Target: a minimum direct gap of 1.510 eV for YSc2In3N6 (P3m1), within 0.008 eV. I vary the biaxial strain in the (0001) plane and calculate with PBEsol, using VASP. My choice is limited to -1, 0, +1 and +2 %.

First run, at +2 %: 1.441 eV. Since the first run sat at an extreme setting and gave too low a value, only one direction is left to search. The next run used 0 %. It gave 1.534 eV. Bracketed by 0 % and +2 %. I try +1 %, which lies between, and get 1.492 eV. No setting meets the tolerance. The target lies between the results of 0 % and +1 %, but neither is close enough. The closer one is +1 %, with 1.492 eV. A straight line between the two results reaches 1.510 eV at about +0.6 %.